The target is a density of 8.11 g/cm³ ± 0.01 g/cm³ for HfTi2CN2 (P3m1). The strain along [0001] under uniaxial stress is varied and each setting is evaluated with PBE in VASP. Calculations are available only at the following settings: 0, +1, +2 and +3 %.

Starting at 0 %, the calculation returns 8.24 g/cm³. It is known that stretching a crystal usually lowers its density. As the value so far is too high, the search moves to +1 %, which gives 8.20 g/cm³.

From a straight line through the last two runs, the target lies at about +3.2 %. The run at +3 %, the closest available setting, gives 8.11 g/cm³. This lies within the tolerance, and the search ends.